Looking for the biaxial strain in the (001) plane that puts the minimum direct gap of GaInAsP (Pmn2_1) at 0.16 eV to within 0.01 eV, using PBE calculations in VASP. The available settings are limited to -2, -1, 0 and +1 %, and the answer must be sought among these.

We started at 0 % and got 0.27 eV.

That is too high, and one run doesn't show which way to go, so we tried +1 % next. It gives 0.16 eV.

This falls within the tolerance of the target, and the search ends after two runs.